## Screening of crystals of space group Pmc2_1 that contain germanium for a target formation energy

Target: a formation energy of -0.4919 eV/atom within 0.0060 eV/atom, among 8 crystals of space group Pmc2_1 that contain germanium. Each candidate was calculated individually with LDA using GPAW 26.7.0. For all candidates, the mean atomic mass is already known and is given in the following table.

```
candidate,mean atomic mass (u)
CoNiSiGe,55
Cs2GePbI6,131
NiPtGe2,100
Ni3PtGe4,83
SiGeSn2N4,49
Ni2SiGe,55
NiPdSiGe,66
Pt2SiGe,123
```

Among crystals of space group Pmc2_1 that contain germanium, a higher mean atomic mass has mostly gone with a lower formation energy in earlier results, and the selection was made accordingly. First, Cs2GePbI6 was calculated. The result is -1.2622 eV/atom. The result is too low. The next candidate, CoNiSiGe, has a lower mean atomic mass (55 u) and gives -0.4913 eV/atom. This crystal meets the criterion, and the search stops here.